Which of 10 crystals of space group P4mm has a formation energy of -0.4207 eV/atom, within 0.0500 eV/atom? The formation energy is calculated with PBEsol in VASP, one candidate at a time. The mean nearest-neighbour distance of each candidate is known from earlier calculations and is listed below.

\begin{tabular}{lr}
\hline
candidate & mean nearest-neighbour distance (Å) \\
\hline
CoPt3Si2Ge2 & 2.4573 \\
Mn2Zn2SbAs & 2.5676 \\
HfTiTaCo9 & 2.5015 \\
BaPd2SbP & 2.6756 \\
Al3NiCuRh & 2.5246 \\
Nb2CuAg & 2.7258 \\
Ga4NiCu4Au & 2.5231 \\
LiSnO3 & 2.0332 \\
HgSn2Pb2Te5 & 3.0631 \\
TaBi2SbO10 & 1.9529 \\
\hline
\end{tabular}

Among crystals of space group P4mm, a larger mean nearest-neighbour distance has mostly gone with a higher formation energy in earlier results. The choice of candidates follows this.

For the first candidate, Ga4NiCu4Au, the calculated formation energy is -0.0500 eV/atom.

The value lies above the target. Next comes CoPt3Si2Ge2, which has a smaller mean nearest-neighbour distance, namely 2.4573 Å, and gives -0.4538 eV/atom.

The target is reached with CoPt3Si2Ge2, at -0.4538 eV/atom, after two runs.